We want the biaxial strain in the (0001) plane at which AlGaIn2O6 (R3) has a mean nearest-neighbour distance of 1.948 Å, give or take 0.001 Å. I used PBE in VASP to find it. At the moment the only settings I can compute are -3, -2, -1 and 0 %.

At 0 %, the first result is 1.976 Å. The current value is too high. The relevant fact here is that stretching a crystal usually moves its atoms apart. Following it, the next setting is -1 %. That run gives 1.966 Å.

A linear estimate through the last two runs points to about -2.8 %. -3 % is the nearest setting available, and it gives 1.948 Å. This is close enough to 1.948 Å. The search ends after three runs.